At which number of layers does the electron affinity of GeSe (Pnma) come to 3.692 eV, within 0.010 eV? Calculations with WC in GPAW are used to answer this. The crystal structures had been relaxed with rev-vdW-DF2 before these calculations. Runs are possible at 1, 2, 3 and 4 layers only, so the answer has to be one of these settings.

The search begins at 2 layers, with a result of 3.648 eV.

Since the value is below the target and a single run gives no direction, a second run follows at 1 layer, giving 3.543 eV.

Reversing direction, the next run is made at 3 layers and gives 3.696 eV.

That result lies close enough to 3.692 eV, so no further run is needed.